Calculations with PBEsol, carried out in CP2K 2026.2, are used to find the biaxial strain in the (0001) plane that brings the in-plane stress of Cd2TeSe (R-3m) to -1.0 GPa, within 0.2 GPa. Of all possible settings, only -2.4, -1.2, +1.2 and +2.4 % are covered by calculations.

The first run, at -2.4 %, gives -2.3 GPa.

At this point the value is too low. From physics, more stretching needs more tensile stress, so -1.2 % comes next, with a result of -1.1 GPa.

That result meets the target of -1.0 GPa within the tolerance, so no further runs are needed.